For 10 crystals that contain zinc, PET-MAD-S 1.6 calculations in UPET determine the maximum zone-centre phonon frequency without LO shift one crystal at a time until one matches 618.9 cm⁻¹ within 7.0 cm⁻¹.

Earlier calculations supply these values of the mean nearest-neighbour distance for the candidates:

```
candidate	structure	mean nearest-neighbour distance (Å)
Zn6As3P	R-3m	2.474
Zn2Be2SeS3	P3m1	2.205
ZnGaAgSe3	Cm	2.445
CaZn2Si2	Imm2	2.581
Hf2ZnPd	Heusler	2.848
Zn2CdHg2S5	Imm2	2.416
Zn2SeS	P6_3mc	2.368
Ti2ZnSi	Pmmm	2.731
ZnCdSe2	P6_3mc	2.507
ZnHg2Te3	I-4m2	2.751
```

In earlier results, crystals that contain zinc whose mean nearest-neighbour distance is larger mostly show a maximum zone-centre phonon frequency without LO shift that is lower. The choice of candidates relies on this.

1. For Zn6As3P, the first candidate, the calculation yields 278.4 cm⁻¹.
2. Since the value is too low, we move to a smaller mean nearest-neighbour distance and calculate Zn2Be2SeS3 (2.205 Å), which yields 623.6 cm⁻¹.

That matches the target of 618.9 cm⁻¹ within the tolerance, and the search ends after two runs.